The aim is to find, among 9 crystals of space group Pmmm, one with a bulk modulus of 195.1 GPa, within 2.0 GPa. Candidates are calculated one at a time with PBE in the unnamed code.

The table below lists the mean nearest-neighbour distance of each candidate, taken from earlier calculations.

| candidate | mean nearest-neighbour distance (Å) |
|---|---|
| Ti4Al3Ga | 2.817 |
| TaGaB4 | 2.008 |
| HfSiGe2O8 | 1.894 |
| TaAlB4 | 1.961 |
| Al3CoRu2 | 2.543 |
| FePd3 | 2.711 |
| Zn2NiPt | 2.595 |
| Fe5Ni4Pt | 2.494 |
| TaInB4 | 2.021 |

Among crystals of space group Pmmm, a larger mean nearest-neighbour distance has mostly gone with a lower bulk modulus in earlier results. The search uses this as a guide. First, Ti4Al3Ga is calculated, giving 114.8 GPa. TaInB4 follows, as its mean nearest-neighbour distance of 2.021 Å is smaller and the last result was too low. The result is 197.1 GPa. That value lies within the tolerance, and the search among crystals ends here after two runs.